## Searching crystals that contain gallium for a target effective hole mass

One candidate at a time, r2SCAN calculations in VASP give the effective hole mass of 12 crystals that contain gallium, with the aim of reaching 0.61 mₑ within 0.04 mₑ.

For each candidate, the band gap is already known from earlier calculations and is given below.

```json
[
  {"candidate": "AlGa4As4P", "structure": "Imm2", "band gap (eV)": 1.426},
  {"candidate": "NaGaSe2", "structure": "R-3m", "band gap (eV)": 0.929},
  {"candidate": "Al3GaSb3P", "structure": "Pm", "band gap (eV)": 0.728},
  {"candidate": "AlGaIn4Sb2P4", "structure": "Cm", "band gap (eV)": 0.880},
  {"candidate": "Ga3TlS4", "structure": "I422", "band gap (eV)": 0.698},
  {"candidate": "Al2GaInSbP3", "structure": "P1", "band gap (eV)": 1.058},
  {"candidate": "Ga3InCd2S8", "structure": "C2", "band gap (eV)": 1.528},
  {"candidate": "Al2Ga2As3P", "structure": "Cm", "band gap (eV)": 1.506},
  {"candidate": "YGa2InN4", "structure": "I-4", "band gap (eV)": 1.685},
  {"candidate": "Sc2AlGa2N5", "structure": "R3m", "band gap (eV)": 1.776},
  {"candidate": "YGa2BN4", "structure": "P3m1", "band gap (eV)": 2.065},
  {"candidate": "Ga2O3", "structure": "R-3c", "band gap (eV)": 3.459}
]
```

Since earlier results for crystals that contain gallium show a larger band gap mostly going with a larger effective hole mass, the band gap is used to guide the choice.

The first result is that of AlGaIn4Sb2P4: 0.15 mₑ. This is too low, so a crystal with a larger band gap is next: YGa2InN4, whose band gap is 1.685 eV. It gives 1.30 mₑ. According to a straight line through the last two results, a band gap of about 1.202 eV should meet the target. The closest of the remaining crystals is Al2GaInSbP3, with 1.058 eV, which gives 0.26 mₑ. A straight line through the last two results puts the target at a band gap of about 1.269 eV. Of the candidates left, AlGa4As4P comes nearest (1.426 eV), and it gives 0.19 mₑ. For AlGa4As4P, the value moved away from the target. The band gap is evidently not the only factor, and the search continues. With the value too low, a candidate with a larger band gap follows. Ga3InCd2S8, whose band gap is 1.528 eV, gives 0.61 mₑ. The crystal therefore meets the condition, and no further candidates need to be checked.